We look for a crystal with a volume per atom of 20.706 Å³, within 0.400 Å³, among 10 crystals of space group R32, calculating one candidate after another with LDA in SIESTA 5.4.2. What we do know beforehand is the mean atomic mass of every candidate, as follows.

<table>
<tr><th>candidate</th><th>mean atomic mass (u)</th></tr>
<tr><td>V3S2</td><td>43.4</td></tr>
<tr><td>YAl5N6</td><td>25.7</td></tr>
<tr><td>AlGaSe3</td><td>66.7</td></tr>
<tr><td>AlInS3</td><td>47.6</td></tr>
<tr><td>SrSc2B2O7</td><td>25.9</td></tr>
<tr><td>YAlO3</td><td>32.8</td></tr>
<tr><td>ScInO3</td><td>41.6</td></tr>
<tr><td>YInO3</td><td>50.3</td></tr>
<tr><td>AlInSe3</td><td>75.7</td></tr>
<tr><td>AlInO3</td><td>38.0</td></tr>
</table>

The choice is guided by what earlier results show for crystals of space group R32: those with a higher mean atomic mass mostly also have a larger volume per atom.

The search opens with AlInS3, and the result is 19.303 Å³. Since the value is below the target, a crystal with a higher mean atomic mass comes next. YInO3, whose mean atomic mass is 50.3 u, yields 13.374 Å³. The result for YInO3 moved away from the target, against the rule of thumb, so the mean atomic mass is not all that counts. The search goes on. To bring the value up, the next choice has a higher mean atomic mass: AlInSe3, at 75.7 u, giving 22.669 Å³. A straight line through the last two results puts the target at a mean atomic mass of about 70.3 u. The nearest of the remaining candidates is AlGaSe3, at 66.7 u, and it gives 20.567 Å³. With that result, the search has found its crystal, after four runs.